## Selecting from crystals of space group P4/mmm by Debye temperature

PET-OMat-S calculations in UPET 0.3.1, one candidate at a time, are used to find which of 14 crystals of space group P4/mmm has a Debye temperature of 401.93 K to within 10.00 K.

Candidates with their known mean atomic mass:

| candidate | mean atomic mass (u) |
|---|---|
| NiCu | 61 |
| Ga2Co | 66 |
| InAu2Pd | 154 |
| AlTlSeS | 86 |
| CuGeTeSe | 86 |
| Mn2PdRh | 80 |
| Li5MgP | 13 |
| Y2Ga8Cu | 73 |
| CuPd2Sn | 99 |
| Zn2TeSe | 84 |
| TiNb2Mo3 | 87 |
| Al6CoPtRu4 | 68 |
| VNi2RuSi8 | 41 |
| ScHfCo2 | 85 |

The choice of candidates follows a trend seen earlier for crystals of space group P4/mmm. Those with a higher mean atomic mass mostly have a lower Debye temperature.

InAu2Pd is calculated first and gives 173.62 K.

Too low, so a crystal with a lower mean atomic mass is next: Zn2TeSe (mean atomic mass 84 u). It gives 257.33 K.

To bring the value up, VNi2RuSi8 is chosen for its lower mean atomic mass (41 u). Result: 503.42 K.

Drawing a straight line through the last two results gives about 59 u for the mean atomic mass. Of those left, NiCu (61 u) is nearest: 407.59 K.

This crystal is the one that was looked for, and the search ends.